Adjusting isotropic strain to reach a target pressure in CdSe (zinc blende)

Target: a pressure of 3.40 GPa for CdSe (zinc blende), within 0.40 GPa. Setting varied: isotropic strain. Method: PBEsol in the unnamed code. Only the settings -1.98, -0.3, +1.21 and +4.09 % can be used here, so any value in between has to be judged from these runs.

Starting at -0.3 %, we obtain 0.48 GPa. The current value is too low, and compressing the lattice raises the pressure. This points to -1.98 % as the next setting. The run gives 3.59 GPa.

That meets the target within the tolerance, which ends the search after two runs. An interpolation between the runs places an exact 3.40 GPa at about -1.88 %.